Which of these 8 crystals that contain nickel has an elastic constant C44 of 18 GPa? We accept anything within 1 GPa and check candidates one by one with rVV10 calculations in the unnamed plane-wave code.

Here is the volume per atom for each candidate, known from earlier calculations:

| candidate | volume per atom (Å³) |
|---|---|
| NiO2 (CdI2 type) | 9.99 |
| NiCl2 (R-3m) | 20.09 |
| NiIClO8 (R3) | 14.19 |
| NiPtO4 (P-3m1) | 11.10 |
| NiS2 (P6_3mc) | 16.79 |
| NiO2 (P6_3mc) | 10.04 |
| NiH2O2 (P-3m1) | 7.89 |
| NiSe2 (P6_3mc) | 19.53 |

Earlier results give a useful rule for crystals that contain nickel: where the volume per atom is larger, the elastic constant C44 is mostly lower. We let this guide the choice.

The first candidate is NiSe2, which gives 5 GPa. This is below the target. The next crystal is NiPtO4, whose volume per atom of 11.10 Å³ is smaller. It gives 17 GPa. This result is close enough to 18 GPa, which makes it the crystal we were after.